# A crystal with a set change in volume per atom among sulfur-doped crystals

Among 11 sulfur-doped crystals, one with a change in volume per atom of -1.0 %, within 0.2 %, is sought. Each candidate gets a separate MACE-MPA-0+D3(BJ) calculation in MACE.

From earlier calculations, the candidates have the following distances to the site's neighbours:

| candidate | crystal structure | defect | mean distance to neighbours (Å) |
|---|---|---|---|
| YAl3N4 | P3m1 | S-doped, cell of 32 atoms | 2.27 |
| Ga4TeSe3 | P3m1 | S-doped, cell of 32 atoms | 2.39 |
| AlCuO2 | P6_3/mmc | S-doped, cell of 32 atoms | 2.15 |
| Sc2InN3 | P-3m1 | S-doped, cell of 24 atoms | 2.45 |
| MgZn2O3 | Pmm2 | S-doped, cell of 48 atoms | 2.30 |
| Sr2In2O5 | Ima2 | S-doped, cell of 36 atoms | 2.44 |
| GaInN2 | P3m1 | S-doped, +1% biaxial strain in the (0001) plane, cell of 36 atoms | 2.40 |
| Sc3AlN4 | I4/mmm | S-doped, cell of 32 atoms | 2.37 |
| Cd3TeSe2 | P3m1 | S-doped, cell of 54 atoms | 2.60 |
| Sc2BiSbTe2Se4 | P1 | S-doped, cell of 30 atoms | 2.68 |
| MgZn4CdO6 | P3m1 | S-doped, cell of 36 atoms | 2.30 |

The choice draws on earlier results for sulfur-doped crystals: there, a larger distance to the site's neighbours usually comes with a smaller change in volume per atom. Candidate one is S-doped Cd3TeSe2, at -0.5 %. The value exceeds the target, which points to a larger distance to the site's neighbours. S-doped Sc2BiSbTe2Se4, with 2.68 Å, gives -0.9 %. The search ends here. This crystal meets the target of -1.0 %.